There are 9 candidates, all crystals of space group P1. The goal is a band gap of 2.049 eV, with a tolerance of 0.100 eV. Calculations use PBE in VASP, one crystal at a time. The table lists the volume per atom for each candidate. The values come from earlier calculations.

\begin{tabular}{lr}
\hline
candidate & volume per atom (Å³) \\
\hline
Al5In3As4P4 & 24.1 \\
ZrHf2SnSe8 & 23.9 \\
ScGaIn2N4 & 14.6 \\
AlInP6O18 & 13.0 \\
Hf2TiGeO8 & 10.9 \\
ZrHfNbNiSi4 & 15.8 \\
AlIn5WO12 & 12.3 \\
MgZnSiGeN4 & 11.3 \\
Y4Sc2AlInN8 & 13.3 \\
\hline
\end{tabular}

Earlier results cover crystals of space group P1. In these, the band gap is mostly smaller where the volume per atom is larger. The search uses this as a guide.

1. ZrHf2SnSe8 is calculated first. It gives 0.232 eV.
2. This undershoots. The search turns to ZrHfNbNiSi4, whose volume per atom is smaller at 15.8 Å³. The result is 0.000 eV.
3. Against expectation, ZrHfNbNiSi4 moved the result away from the target. The volume per atom does not explain everything. As the result falls short of the target, the next candidate has a smaller volume per atom. Hf2TiGeO8 (10.9 Å³) yields 3.025 eV.
4. A straight line through the last two results puts the target at a volume per atom of about 12.5 Å³. Of the remaining candidates, AlIn5WO12 comes nearest, at 12.3 Å³. It gives 2.069 eV.

The result matches 2.049 eV. This crystal is the answer.